Calculations with PET-OMat-S, performed in UPET, are used to determine the biaxial strain in the (11-20) plane at which AlGaB3N5 (R3m) attains a strain normal to the plane of 0.9 %, within 0.1 %. Results may be obtained at -1.5, -0.75, +0.75 and +1.5 %, but not at intermediate or other settings.

The first run, at +0.75 %, gives -0.4 %. At this stage the result was too low. It is known that a crystal that is stretched in a plane usually gets thinner across it. Accordingly, the search moved to -1.5 %, where the calculated value was 0.9 %. This result lies within the tolerance, and the search ended.